This search covers 11 single layers that contain iodine. The goal is an ionisation energy of 4.315 eV, within 0.060 eV. Each candidate is calculated in turn with r2SCAN in VASP 6.6.1.

For reference, the table gives the band gap of all candidates. The numbers are from earlier calculations.

| candidate | band gap (eV) |
|---|---|
| BiI3 | 2.92 |
| BiSbI6 | 2.57 |
| ZrI2 | 0.52 |
| HfTe2I2 | 1.39 |
| PbI2 | 2.94 |
| NbIBrO | 1.16 |
| InI | 2.61 |
| InI3 | 2.23 |
| KI | 4.80 |
| AuI | 2.27 |
| CrI3 | 1.46 |

Among single layers that contain iodine, a larger band gap usually goes with a higher ionisation energy. The search uses this to pick the next candidate.

The first candidate is BiSbI6. Its ionisation energy comes out as 6.484 eV.

This is too high. So a crystal with a smaller band gap is next: NbIBrO, with 1.16 eV. It gives 5.644 eV.

The value exceeds the target. The search moves to a smaller band gap. ZrI2 has 0.52 eV and gives 4.321 eV.

The target is met by ZrI2, with 4.321 eV, after three runs.